### Biaxial strain in the (10-10) plane required for a given maximum zone-centre phonon frequency without LO shift of AlAgS2 (P3m1)

Question: at which biaxial strain in the (10-10) plane does the maximum zone-centre phonon frequency without LO shift of AlAgS2 (P3m1) reach 440.40 cm⁻¹, within 0.10 cm⁻¹? Calculations with PET-OMAD-S in UPET are used to answer it. Only the settings -1, -0.5, 0, +0.5 and +1 % are accessible to the calculations.

Starting point: 0 %, with a result of 440.62 cm⁻¹. The value is too high. With a single run the direction is unknown, so a second run follows at −1 %, giving 448.36 cm⁻¹. That step went the wrong way. The next run, at +0.5 %, lies on the other side and gives 440.36 cm⁻¹. The result matches 440.40 cm⁻¹ within the tolerance. The search ends here. Between the runs, the interpolated setting for exactly 440.40 cm⁻¹ is about +0.423 %.